**Searching crystals with the wurtzite structure for a target minimum direct gap**

Among 10 crystals with the wurtzite structure, one with a minimum direct gap of 1.70 eV (tolerance 0.10 eV) is sought. Each candidate is calculated in turn with r2SCAN in VASP.

Each candidate's formation energy, taken from earlier calculations, is listed below.

```
candidate  formation energy (eV/atom)
BP                            -0.4804
SiC                           -0.3575
AlSb                          -0.2497
MgO                           -2.9234
AlAs                          -0.6268
MgS                           -1.6627
LiF                           -3.1915
GeS                           -0.0250
AlN                           -1.6925
AlP                           -0.7432
```

Among crystals with the wurtzite structure, a higher formation energy has mostly gone with a smaller minimum direct gap in earlier results, and the choice follows this.

AlP comes first and yields 2.93 eV.

Too high. Next is GeS, whose formation energy is higher (-0.0250 eV/atom). Result: 1.72 eV.

This matches 1.70 eV within the tolerance, so this crystal is the one looked for.